Finding the strain along [010] under uniaxial stress at which NiPtSiGe (Pm) has the wanted transverse strain

At which strain along [010] under uniaxial stress does NiPtSiGe (Pm) reach a transverse strain of 0.346 %, within 0.060 %? We settle this with PBEsol calculations done in Quantum ESPRESSO. Only the settings -1.5, -0.75, +0.75 and +1.5 % are available for runs.

The search begins at +1.5 %, with a result of −0.546 %. Our current value was too low. Physics helps here: a crystal that is stretched in one direction usually shrinks across it. That fixes the side of the next setting, +0.75 %, and the run there gave −0.275 %.

A straight line through the last two runs reaches the target at about −0.97 %. The nearest setting available is −0.75 %, and it gives 0.307 %. That result falls inside the tolerance, and the search ends after three runs.